Which of 12 crystals of space group Cm has an effective electron mass of 0.06 mₑ within 0.01 mₑ? Candidates are calculated one at a time with PBE+D3(BJ) in GPAW 26.7.0. The crystal structures were relaxed beforehand with a different method, PBEsol. Band gap for each candidate, from earlier calculations:

| candidate | band gap (eV) |
|---|---|
| Be3CdTe4 | 2.012 |
| Zn6TeSe3S2 | 1.216 |
| Ga4In2AsP5 | 0.614 |
| AlGaIn2Se6 | 1.023 |
| Al3GaSb3As | 0.459 |
| Mg3CdTe4 | 1.835 |
| Zn10TeSe8S | 1.020 |
| MgZnCd2Te4 | 1.128 |
| AlGa3O6 | 2.743 |
| AlGaO3 | 3.288 |
| In2SiGeO7 | 2.567 |
| AlGaS3 | 1.350 |

Earlier results for crystals of space group Cm show that a larger band gap mostly goes with a larger effective electron mass. This guides the choice among crystals of space group Cm.

Starting with AlGaS3, the calculated effective electron mass is 0.57 mₑ.

The result is above the target, so the next candidate has a smaller band gap: Ga4In2AsP5, at 0.614 eV. It gives 0.11 mₑ.

By a linear estimate from the last two results, the target lies at a band gap near 0.534 eV. Al3GaSb3As, at 0.459 eV, is the closest remaining candidate and gives 0.06 mₑ.

This crystal meets the target of 0.06 mₑ within tolerance. The search ends after three runs.